# Pressure as a control on the density of Zr2Hf3N5 (R-3m)

The study seeks the pressure at which Zr2Hf3N5 (R-3m) has a density of 11.49 g/cm³, within 0.03 g/cm³. We run PET-OMAD-S in UPET 0.3.1 to find it. Runs are available at 0, 4, 8 and 12 GPa and at no other setting.

A first calculation at 0 GPa gives 11.34 g/cm³. With the value too low, the study turns to the side that the physics favours, because pressure raises the density. It runs 4 GPa and obtains 11.51 g/cm³.

With this the search reaches 11.49 g/cm³ within the tolerance and stops. From an interpolation between the runs, we estimate that 3.53 GPa gives exactly 11.49 g/cm³.